A crystal with a chosen minimum direct gap among crystals that contain magnesium

We search 17 crystals that contain magnesium for a minimum direct gap of 9.29 eV, within 0.30 eV, calculating one candidate at a time with HSE06 in the unnamed plane-wave code.

For each candidate, the formation energy is already known from previous calculations:

```
candidate	structure	formation energy (eV/atom)
MgWO4	P2/c	-2.45
MgSnAsP	R3m	-0.35
MgTiO3	R3c	-3.08
MgZn2P2	P-3m1	-0.47
MgTiF6	R-3	-3.67
MgWS4	P2/c	-0.65
Mg2Zn3TeSe4	R3m	-0.98
MgBeSi2As4	I-4	-0.31
BaMgF4	Cmc2_1	-3.87
MgZn2Hg2Te5	I-4m2	-0.55
MgTa2O6	C2/m	-2.89
Ba2MgS3	P-3m1	-1.94
MgV2O6	C2/m	-2.54
Sr2MgSb2	Cmc2_1	-1.07
Mg2Si	antifluorite	-0.19
MgHgS2	Cm	-0.91
MgZn3Se4	Cm	-1.00
```

Among crystals that contain magnesium, a higher formation energy has mostly gone with a smaller minimum direct gap in earlier results, and the search uses this. First comes MgTa2O6, whose minimum direct gap is 6.19 eV. Too low. The next candidate should have a lower formation energy, so we take BaMgF4 (−3.87 eV/atom). Its result is 9.23 eV. That settles the search: this crystal is the one wanted.